The task is to find, among 16 films with (010) faces, one whose electron affinity is 4.6 eV within 0.1 eV. The electron affinity comes from HSE06@PBE calculations in GPAW 26.7.0, run for one candidate at a time. The crystal structures were relaxed with LDA beforehand, and these calculations use those geometries.

For each candidate, the band gap from earlier calculations is as follows.

```
candidate,crystal structure,film,band gap (eV)
Si2Ge3Sn(010),Imm2,"12.0 Å, H-capped",1.2
AlIn2As2P(010),Cm,8.2 Å,1.9
Os2P2NCl(010),Pc,5.6 Å,0.7
ZrSi3O8(010),Cmmm,9.4 Å,4.5
Ga2InAs3(010),Imm2,18.3 Å,1.2
SiGeSnN4(010),P2_1/m,7.8 Å,1.3
GeSnS2(010),Cm,3.9 Å,1.7
MgZn2S3(010),Cm,11.5 Å,3.9
SiO2(010),Cc,12.8 Å,3.7
ZrPbS3(010),Pnma,5.6 Å,2.6
Ta2O5(010),Cmmm,12.9 Å,2.8
HfO2(010),P2_1/c,10.3 Å,3.2
HfSnS3(010),Pnma,3.7 Å,3.0
CsPbBr3(010),Pnma,4.5 Å,4.1
LaYO3(010),P2_1/m,7.5 Å,4.3
K2PtS2(010),Immm,13.7 Å,1.7
```

Earlier results for films with (010) faces show that those with a larger band gap mostly have a smaller electron affinity. That guides the choice of the next candidate. I started with Ga2InAs3(010) and got an electron affinity of 4.0 eV. The result is below the target, so I moved to a crystal with a smaller band gap, namely Os2P2NCl(010) at 0.7 eV. It gives 4.6 eV. That is within the tolerance, so this crystal is the one being looked for.